In this exercise we ask at which biaxial strain in the (0001) plane the volume per atom of SiC (P6_3mc) reaches 10.39 Å³, within 0.05 Å³. We answer the question with Tersoff calculations in LAMMPS 22 Jul 2025. For this task, the runs have been set up at -3, -1.5, 0, +1.5 and +3 % and at no other settings.

At 0 %, where we start, the calculation gives 10.09 Å³. Since the value is too low and stretching a crystal usually gives it more volume, there is no need to test settings on the other side. The next run, at +1.5 %, produces 10.36 Å³. That is close enough to the target of 10.39 Å³, and the search stops after two runs.